# Worked example: finding the biaxial strain in the (010) plane at which FeWSn2 (P2_1) reaches a chosen density

In this exercise we ask at which biaxial strain in the (010) plane the density of FeWSn2 (P2_1) reaches 10.96 g/cm³, within 0.02 g/cm³. We answer it with PBEsol calculations in SIESTA 5.4.2. Only the settings 0, +0.8, +1.6 and +2.4 % are open to us, so we work with these.

Run one is at 0 % and yields 11.26 g/cm³. So far the result is too high. Here it helps that stretching a crystal usually lowers its density. Following that, we move to +0.8 %, which gives 11.15 g/cm³.

A linear estimate from the last two runs puts the target at roughly +2.18 %. The nearest setting we can use is +2.4 %, which gives 10.95 g/cm³. The result falls within the tolerance, so the search is finished after three runs.